Finding a target c-axis thermal expansion coefficient at 300 K among crystals that contain tantalum

Goal: a c-axis thermal expansion coefficient at 300 K of 3.80 ×10⁻⁶/K, to within 0.20 ×10⁻⁶/K. The candidates are 13 crystals that contain tantalum. PBEsol calculations in Quantum ESPRESSO are run for one at a time.

The shear modulus of every candidate is known from earlier calculations. Here they are.

<table>
<tr><th>candidate</th><th>shear modulus (GPa)</th></tr>
<tr><td>TaN (WC type)</td><td>257.53</td></tr>
<tr><td>TaNbMo2 (P4/mmm)</td><td>92.35</td></tr>
<tr><td>TaW2Mo (P4/mmm)</td><td>128.19</td></tr>
<tr><td>LiTaO3 (P6_322)</td><td>118.83</td></tr>
<tr><td>NaTaN2 (R-3m)</td><td>101.70</td></tr>
<tr><td>TiTaC2 (R-3m)</td><td>223.09</td></tr>
<tr><td>Ta2C (CdI2 type)</td><td>150.77</td></tr>
<tr><td>TaAu (P4/mmm)</td><td>82.16</td></tr>
<tr><td>TaMo3 (P4/mmm)</td><td>117.03</td></tr>
<tr><td>TaN (NiAs type)</td><td>229.47</td></tr>
<tr><td>TaSi2 (I4/mmm)</td><td>148.59</td></tr>
<tr><td>ZrTaC2 (R-3m)</td><td>206.35</td></tr>
<tr><td>TaC (WC type)</td><td>146.76</td></tr>
</table>

For crystals that contain tantalum, earlier results help. When the shear modulus is higher, the c-axis thermal expansion coefficient at 300 K is mostly smaller. The choice follows this trend. We start with TiTaC2. The result is 5.71 ×10⁻⁶/K. Too high. We move to a higher shear modulus and pick TaN (WC type) (257.53 GPa). The result is 3.86 ×10⁻⁶/K. This is within the tolerance. It is the crystal we were looking for.